For MoTe2 (P6_3/mmc), the number of layers required to bring the minimum direct gap to 1.47 eV, within 0.01 eV, was established by a series of GLLB-SC calculations with GPAW. The structures used here were obtained from a preceding relaxation with rev-vdW-DF2. The search is limited to the values 1, 2, 3 and 4 layers, at which calculations can be performed.

At 1 layer, a value of 1.61 eV was obtained. The first run sat at the edge of the available settings and exceeded the target. The search therefore moved inward to 2 layers, where the result was 1.52 eV. As the target had not yet been reached, the setting was moved further to 4 layers, where 1.43 eV was obtained. The target lies between the results at 2 layers and 4 layers, so 3 layers was chosen next. It gave 1.47 eV. The target of 1.47 eV is thus met within the tolerance, and the search was concluded after four runs.